For InSb (wurtzite), the biaxial strain in the (0001) plane is sought at which the volume per atom equals 35.046 Å³ to within 0.100 Å³. The runs were made in Quantum ESPRESSO with PBEsol. For this question, results can be obtained at -2, -1, 0, +1 and +2 % only.

A first run was made at 0 %, giving 34.504 Å³. It is known that stretching a crystal usually gives it more volume. As the current value is too low, +2 % is chosen for the next run, and a value of 35.470 Å³ is obtained. A straight line through the last two runs reaches the target at about +1.1 %. The nearest available setting, +1 %, was run next and gave 35.010 Å³. As the target is reached within the tolerance, the search is stopped. Three runs were made in all.

All completed runs are given in the following table, listed in the order in which they were made.

```
strain (%),volume per atom (Å³)
0,34.504
2,35.470
1,35.010
```